We search for the share of S replaced by Se that brings the band gap of MoS2 (single layer) to 1.648 eV, allowing 0.002 eV, using PBE in Quantum ESPRESSO 7.5. All crystals entered the calculations in structures previously relaxed with LDA. Calculations can be done at 0, 25, 50, 75 and 100 % only, which sets the resolution of the answer.

The search begins at 50 %, which gives 1.755 eV. The first value is too high, and one point gives no direction. The run at 25 % returns 1.785 eV.

Since the last step moved away from the target, we try 100 % on the other side. The result is 1.648 eV. This is within the tolerance, so the search stops here.

All runs so far are collected below in the order they were carried out.

```
share replaced (%),band gap (eV)
50,1.755
25,1.785
100,1.648
```